We look for the biaxial strain in the (0001) plane that brings the volume per atom of LaAl3C3 (P6_3/mmc) to 13.073 Å³ (tolerance 0.050 Å³), calculating with PBEsol in VASP. The calculations can be run at -2.4, -1.2, 0, +1.2 and +2.4 % and at no other settings.

We start at +1.2 % and obtain 13.554 Å³. The value so far is too high. Since stretching a crystal usually gives it more volume, the next setting is −1.2 %, which gives 13.056 Å³.

This meets the target of 13.073 Å³ within tolerance, and the search ends after two runs in total. An interpolation between the runs puts the exact value of 13.073 Å³ at about −1.12 %.